Tuning the volume per atom of SnSiO4 (P2_1/c) by pressure

Calculations with rigid-ion Morse, run in LAMMPS, were set up to find the pressure at which the volume per atom of SnSiO4 (P2_1/c) reached 9.869 Å³, give or take 0.010 Å³. Only a fixed set of settings was available for the simulations: 0, 2.5, 5 and 7.5 GPa.

The initial run was made at 0 GPa and gave 10.069 Å³. With the current value too high, the search drew on a basic fact: pressure lowers the volume per atom. Following it, the next run was made at 2.5 GPa and gave 9.969 Å³. Drawing a straight line through the two latest results suggested about 5.0 GPa. The nearest setting, 5 GPa, gave 9.874 Å³. With that, the target of 9.869 Å³ was met, and the search stopped.